## On the strain along [0001] under uniaxial stress required for a prescribed volume per atom of NbC (WC type)

At which strain along [0001] under uniaxial stress does the volume per atom of NbC (WC type) come to 11.55 Å³, within 0.01 Å³? This is determined from r2SCAN calculations carried out in VASP 6.6.1. Only the settings -1.6, -0.8, 0, +0.8 and +1.6 % are accessible to the calculations.

The first run, at 0 %, gives 11.60 Å³.

The current value is too high. It is known that stretching a crystal usually gives it more volume. The search therefore moves to -0.8 %, which yields 11.55 Å³.

The target, 11.55 Å³, is thus reached within the tolerance after two runs.